Calculations with PBE in GPAW 26.7.0 were performed for one candidate at a time, to identify which of 10 crystals of four elements has a mean nearest-neighbour distance of 2.336 Å within 0.040 Å.

Known values of the mean atomic mass for the candidates are as follows.

```
candidate    structure  mean atomic mass (u)
NaInCuS3          Imm2                    50
Sr2AgAuAs2       P-6m2                   105
Ge2BiSb3Se8       C222                    97
HfSi4GeN8          I-4                    34
YTaSi2O8         I-4m2                    38
Sr2CaMgF8       I4/mmm                    33
La2LuYO6          P3m1                    64
Cd2Pb2Se3S          Pm                   114
YRe2GeC           Cmcm                   109
ZrHfTa2Si4        Pmm2                    93
```

Within crystals of four elements, earlier results link a higher mean atomic mass to a larger mean nearest-neighbour distance in most cases. The candidates were chosen on this basis.

First, Sr2AgAuAs2 was calculated. The result is 2.879 Å. The value lies above the target. La2LuYO6, whose mean atomic mass is lower at 64 u, was calculated next and gives 2.312 Å. This crystal is the one sought, and the search ends after two runs.